We search 12 crystals of space group R-3m for an effective electron mass of 0.447 mₑ, within 0.010 mₑ. Each candidate is calculated in turn with PBE in FLEUR. The geometries used here come from a prior PBEsol relaxation. For each candidate, the band gap from earlier calculations is shown in the table.

```
candidate  band gap (eV)
LiGaS2             1.252
ZnGeN2             0.833
RbYS2              2.270
KLuS2              2.232
GaInN2             0.600
SrPbF4             4.597
SiGe               0.418
Ag2HCl             0.315
CaPbS2             1.738
MgZnSe2            0.361
Y2ScInN4           0.830
MgPbS2             0.832
```

The choice is guided by earlier results for crystals of space group R-3m. In these, the effective electron mass is mostly larger where the band gap is larger. The first candidate is ZnGeN2. Its effective electron mass comes out at 0.402 mₑ. The result falls short of the target. We move to LiGaS2, with a larger band gap of 1.252 eV, and get 0.446 mₑ. This meets the target of 0.447 mₑ. The search ends here.